## Finding the share of S replaced by Se at which SiS2 (CdI2 type) reaches a target gap between filled and empty levels

We look for the share of S replaced by Se at which SiS2 (CdI2 type) has a gap between filled and empty levels of 1.31 eV. A difference of 0.01 eV is allowed. The runs use rVV10 in the unnamed plane-wave code. We can only run the calculation at 0, 2.08, 3.12 and 5.56 %. No other settings are available.

The first run, at 3.12 %, gives 1.22 eV. This is too low. One run does not show which way to go, so we try 5.56 %. It gives 1.19 eV. This moved away from the target. The next run is at 2.08 %, on the other side. The result is 1.23 eV. The step helped, but too little. A run further on, at 0 %, gives 1.31 eV. The value matches 1.31 eV within the tolerance, and no further run is needed.